For Hf2GeSnO8 (Immm), we look for the pressure that gives a change in volume per atom of -2.70 %, accepting a deviation of 0.20 %. The runs are done with MACE 0.3.16 at the MACE-MPA-0 level. For this question, only the settings 2.5, 5, 7.5 and 10 GPa are open to us in the runs.

We start at 7.5 GPa and obtain -3.72 %. That is too low. With one run we cannot tell which way to go, so a second run is made at 2.5 GPa. It gives -1.33 %. From a linear estimate through the two most recent runs, the target should lie at about 5.4 GPa. The next run is at 5 GPa, the nearest available setting, and gives -2.57 %. This lies within the tolerance around the target of -2.70 %, so the search ends after three runs.